We search for the strain along [1-100] under uniaxial stress at which the volume per atom of NbN (NiAs type) equals 10.600 Å³ within 0.008 Å³, using PBEsol in SIESTA. Runs can only be done at -1.5, -0.75, 0, +0.75 and +1.5 %. Nothing in between is available.

A first run at +0.75 % gives a value of 10.557 Å³.

So far the result is too low. It is known that stretching a crystal usually gives it more volume. This points to +1.5 % as the next setting, and it gives 10.600 Å³.

This meets the tolerance, which ends the search after two runs.